At which share of In replaced by Al does the mean nearest-neighbour distance of GaIn3Te2Se2 (C2) reach 2.649 Å, within 0.005 Å? Calculations with PBEsol in VASP answer this. Runs could be performed at 0, 33.3, 66.7 and 100 % and at no other settings.

The first run, at 33.3 %, gives 2.677 Å. With the result too high and no direction yet known, a second run is made at 100 %, giving 2.635 Å.

On a straight line through the two latest results, the target falls at about 78 %, and the run at 66.7 %, the nearest available setting, gives 2.650 Å. The result falls within the tolerance, which concluded the search.